Using PBEsol in SIESTA, we look for the pressure that brings the volume per atom of Mg2ZnSnO4 (I4mm) to 11.714 Å³, with a tolerance of 0.030 Å³. The available settings are limited to 0, 2, 4 and 6 GPa.

The first run, at 6 GPa, gives 11.107 Å³. Our current value is too low, and pressure lowers the volume per atom. The search therefore moves to 2 GPa, which gives 11.473 Å³.

A linear estimate from the last two runs points to about -0.6 GPa. The nearest setting we can use is 0 GPa, and it gives 11.729 Å³. The result falls within the tolerance, so the search is finished after three runs.